# Matching a target formation energy within a set of crystals of space group Pm

Here we search for a formation energy of -0.7260 eV/atom, within 0.0800 eV/atom, among 11 crystals of space group Pm. Candidates are calculated one at a time with PBEsol in SIESTA 5.4.2.

We start from the volume per atom of each candidate, which earlier calculations provide. The values are collected below.

| candidate | volume per atom (Å³) |
|---|---|
| TiPdPt2Si3Ge | 15.5 |
| Ti4Ni4PtSiGe2 | 13.7 |
| PdPt3TeSe3 | 22.9 |
| YAl3N4 | 12.2 |
| CdFeSb2S2 | 20.4 |
| Mg3CdO4 | 13.1 |
| Nb3S2O2 | 16.4 |
| In5BSbAs4P | 26.4 |
| Hf3Nb2Mo3N8 | 10.7 |
| CoNi3Si4 | 11.7 |
| ZnBe2CdO4 | 9.7 |

Among crystals of space group Pm, earlier results show the formation energy mostly rising with the volume per atom: a larger volume per atom usually means a higher formation energy. This guides the search.

Starting with Mg3CdO4, we get a formation energy of -2.2850 eV/atom. We need a higher result, which points to a larger volume per atom. PdPt3TeSe3, with 22.9 Å³, gives -0.0687 eV/atom. A linear estimate gives a volume per atom of about 20.0 Å³ for the target. The nearest remaining candidate is CdFeSb2S2 (20.4 Å³), which gives -0.1889 eV/atom. That is too high, so the next candidate should have a smaller volume per atom: TiPdPt2Si3Ge, with 15.5 Å³. It gives -0.5783 eV/atom. Fitting a straight line through the last two results, the target lies near a volume per atom of 13.6 Å³. So we try Ti4Ni4PtSiGe2, with a volume per atom of 13.7 Å³, and obtain -0.7044 eV/atom. That is close enough to the target of -0.7260 eV/atom, so the search ends with this crystal after five runs.